**Finding the thickness of a film with (11-20) faces that gives NbVN2 (P-6m2) the wanted density of states near the Fermi level**

The goal is a density of states near the Fermi level of 0.75 states/eV per atom for NbVN2 (P-6m2), within 0.01 states/eV per atom. We vary the thickness of a film with (11-20) faces and calculate each setting with PBE in VASP 6.6.1. We can run the calculations only at 4.3, 5.7, 7.2 and 8.6 Å.

The first run, at 4.3 Å, gives 0.89 states/eV per atom. We begin at the edge of the range and get a value that is too high. This leaves one direction open, so we continue with 5.7 Å and obtain 0.75 states/eV per atom. The result falls within the tolerance, and we stop after two runs.